Solving for the strain along [001] under uniaxial stress at which GeSnO4 (I-4m2) reaches a target volume per atom

The strain along [001] under uniaxial stress is varied for GeSnO4 (I-4m2). The aim is a volume per atom of 12.674 Å³, with a tolerance of 0.007 Å³. CP2K computes each run with PBE+D3(BJ). The search is limited to the settings -1.2, 0, +1.2 and +2.4 %.

We start at 0 %. The result is 12.625 Å³.

The value so far is too low. We know that stretching a crystal usually gives it more volume. The next setting is therefore +2.4 %. It gives 12.724 Å³.

Draw a straight line through the last two points. It meets the target near +1.2 %. At +1.2 %, the closest setting, we get 12.677 Å³.

The target of 12.674 Å³ is met within the tolerance. The search stops here.